The search covers 11 crystals of space group P3m1. Goal: a maximum zone-centre phonon frequency without LO shift of 290 cm⁻¹, within 20 cm⁻¹. Each candidate is run separately with PBE in the unnamed code. Candidates and their bulk modulus, from earlier calculations:

```
candidate   bulk modulus (GPa)
MgZnCdTe3                   37
GaInBAs3                    65
Al3CuPt                    124
Al2PN                      111
Mg3TeS2                     45
CdHg2Te2Se                  37
CuAuSnBi                    73
AlIn2Sb3                    40
Si3PbC4                    169
Be2CdHgS4                   63
Sn2PbTe2Se                  31
```

For crystals of space group P3m1, a higher bulk modulus has mostly come with a higher maximum zone-centre phonon frequency without LO shift in earlier results, and the choice uses this.

Starting with Mg3TeS2 gives 362 cm⁻¹. To bring the value down, the next candidate has a lower bulk modulus: Sn2PbTe2Se (31 GPa). It returns 135 cm⁻¹. Joining the last two results by a straight line points to a bulk modulus of roughly 41 GPa. AlIn2Sb3 lies nearest with 40 GPa and yields 300 cm⁻¹. With this result, the crystal sought is identified.